Locating the target formation energy in a screen of crystals of space group Pmmm

This report tracks a search among 10 crystals of space group Pmmm for a formation energy of -1.853 eV/atom within 0.100 eV/atom, using PBEsol in VASP 6.6.1, one candidate per run.

Earlier calculations have already provided the mean nearest-neighbour distance of every candidate:

| candidate | mean nearest-neighbour distance (Å) |
|---|---|
| SrCaTiRuO6 | 2.081 |
| TaVO4 | 1.976 |
| MnFePd2 | 2.646 |
| Al8Co3Ru5 | 2.515 |
| InCuAgRh | 2.710 |
| YAl3N4 | 2.073 |
| Mn2FeNi12Pd | 2.463 |
| Sr2Tl2PN | 2.570 |
| HfNb2WO8 | 2.013 |
| MgZn3O4 | 2.122 |

Among crystals of space group Pmmm, a larger mean nearest-neighbour distance has mostly gone with a higher formation energy in earlier results, and the choice follows this.

TaVO4 comes first and gives -2.596 eV/atom.

This is too low, so next is a crystal with a larger mean nearest-neighbour distance: MgZn3O4, with 2.122 Å. It gives -1.744 eV/atom.

A linear estimate from the last two results places the target near a mean nearest-neighbour distance of 2.103 Å. The closest remaining candidate is SrCaTiRuO6, at 2.081 Å, which gives -2.581 eV/atom.

The search has ended without a match. The results so far and the search rule put the wanted mean nearest-neighbour distance between 2.081 Å and 2.122 Å, but no untried candidate falls in that range. The closest result came from MgZn3O4, with -1.744 eV/atom.